At which biaxial strain in the (010) plane does the volume per atom of ZrSi (Pnma) reach 16.96 Å³, within 0.03 Å³? We answer this with calculations using PET-OMAD-S in UPET 0.3.1. Runs are available at -1.5, -0.75, 0, +0.75 and +1.5 % and at no other settings.

Starting at 0 %, the calculation returns 17.28 Å³. The result is too high, and stretching a crystal usually gives it more volume. Following that, we choose −0.75 % for the next run and obtain 17.12 Å³. A linear estimate from the last two runs points to about −1.50 %. The nearest setting available is −1.5 %, and there the result is 16.95 Å³. We are now close enough to the target of 16.96 Å³, and the search is complete after three runs.

To close this part, the following table gathers all the runs in the order they were carried out.

\begin{tabular}{lr}
\hline
strain (\%) & volume per atom (Å³) \\
\hline
0 & 17.28 \\
-0.75 & 17.12 \\
-1.5 & 16.95 \\
\hline
\end{tabular}